### Search over biaxial strain in the (110) plane for a set density of CaSn3 (Cu3Au type)

At what biaxial strain in the (110) plane does the density of CaSn3 (Cu3Au type) reach 6.055 g/cm³, within 0.030 g/cm³? To be settled by SCAN calculations in VASP 6.6.1. The available settings are -3, -1.5, 0, +1.5 and +3 %. No runs are possible between or beyond them.

Run 1, at 0 %, gives 6.259 g/cm³.

+1.5 % next, because the value is too high and stretching a crystal usually lowers its density. Result: 6.131 g/cm³.

From a linear estimate the target lies at about +2.4 %. The run at +3 %, as near as is available, gives 5.992 g/cm³.

Between +1.5 % and +3 % there is no further setting, and the target of 6.055 g/cm³ sits between them. Neither result is within tolerance. Nearest: +3 %, giving 5.992 g/cm³. Interpolating linearly gives about +2.3 %.